Target: a minimum direct gap of 3.144 eV ± 0.100 eV, among 14 crystals of space group Fd-3m. Each minimum direct gap is calculated individually with LDA in Quantum ESPRESSO.

The mean nearest-neighbour distance of each candidate is known from earlier calculations:

```
candidate  mean nearest-neighbour distance (Å)
SnO2                                      1.90
Si3N4                                     1.79
In2Ge2O7                                  1.93
K3NaS2                                    3.03
Sn3N4                                     2.11
Ge3N4                                     1.91
SiO2                                      1.60
AgSbO3                                    2.08
NaTaO3                                    2.09
TaAgO3                                    2.09
GeO2                                      1.71
NaAg3S2                                   2.49
NaLi3S2                                   2.39
NaAu3S2                                   2.47
```

In earlier results for crystals of space group Fd-3m, the minimum direct gap is mostly smaller where the mean nearest-neighbour distance is larger. The search relies on this within these crystals. The first candidate is NaAu3S2, with a minimum direct gap of 0.167 eV. Since the value is too low, we choose GeO2, whose mean nearest-neighbour distance is smaller at 1.71 Å. The result is 3.050 eV. The search therefore ends here, with this crystal as the one sought.